Searching crystals that contain gallium for a target band gap

In this example we had 9 crystals that contain gallium and wanted to find one with a band gap of 0.889 eV, within 0.100 eV. We calculated the band gap with PBEsol+D3(BJ) in VASP 6.6.1, one candidate at a time.

Earlier calculations had given us the formation energy for each candidate. The table below lists them.

```
candidate,formation energy (eV/atom)
AlGa2N3 (P6_3mc),-0.99
Ga2In2SbAs3 (Pm),-0.12
GaInSbN (Pmm2),0.05
GaInSbP (Pmm2),-0.07
AlGa2As3 (P6_3mc),-0.29
AlGa2P3 (P6_3mc),-0.41
GaAlSb2 (Pmn2_1),-0.03
GaBP2 (P-4m2),-0.20
GaAlN2 (Pmn2_1),-1.13
```

We used a trend seen in earlier results for crystals that contain gallium: those with a higher formation energy mostly had a smaller band gap. This guided which candidate we picked. We started with GaInSbP. Its band gap was 0.000 eV. Since the value was too low, the next candidate needed a lower formation energy. We took AlGa2As3 (-0.29 eV/atom), which gave 0.882 eV. The search was finished. AlGa2As3 had a value of 0.882 eV, which met the target of 0.889 eV, after two runs.